For BN (wurtzite), a mean nearest-neighbour distance of 1.554 Å is wanted, within 0.001 Å. The shear strain between [1-100] and [11-20] that gives it is found from PBEsol calculations in Quantum ESPRESSO 7.5. No settings other than 0, +1.12, +2.25 and +3.38 % can be used for the runs.

A first run at 0 % gives 1.560 Å. Too high a value was returned by the first run. That run had been made at an extreme setting. For this reason the remaining candidates all lie on one side, and +2.25 % is taken next. The result is 1.550 Å.

The last two runs are joined by a straight line. It meets the target at about +1.4 %. At +1.12 %, the nearest setting, 1.555 Å is found. The tolerance is met, so no further runs are needed.